The goal is a maximum zone-centre phonon frequency without LO shift of 194.8 cm⁻¹ for ZnTe (P6_422), within 2.0 cm⁻¹. We look for the biaxial strain in the (11-20) plane that gives it. The runs use HSE06 in the unnamed code. There are runs at -2.4, -1.2, 0, +1.2 and +2.4 %. Those are the only settings we can use.

Start with 0 %. The value comes out at 191.1 cm⁻¹. The result is too low. We need a second point to see the trend. At +2.4 % we get 182.2 cm⁻¹. Use the last two points for a linear estimate. That gives about -1.0 %. The available setting nearest to it is -1.2 %, with 199.0 cm⁻¹. The target 194.8 cm⁻¹ is between two neighbouring settings, -1.2 % and 0 %. Each result is outside the tolerance. The closer of the two is 0 %, which gives 191.1 cm⁻¹. If we connect the two results with a straight line, it reaches the target at about -0.6 %.